Search over biaxial strain in its plane for a target film height of La2GeBr2 (single layer)

For La2GeBr2 (single layer), the question was at which biaxial strain in its plane its film height would equal 6.795 Å, within 0.009 Å. It was answered with PBEsol calculations run in VASP. The calculations could be set up only at the following settings: 0, +0.8, +1.6 and +2.4 %.

The search began at +2.4 %, which gave 6.675 Å.
Starting from an extreme setting gave a value that was too low. With every remaining setting on one side, +0.8 % was tried next, and the result was 6.801 Å.
Since this lay within the tolerance, the search was complete.
By interpolation between the runs, the value would be exactly 6.795 Å at about +0.876 %.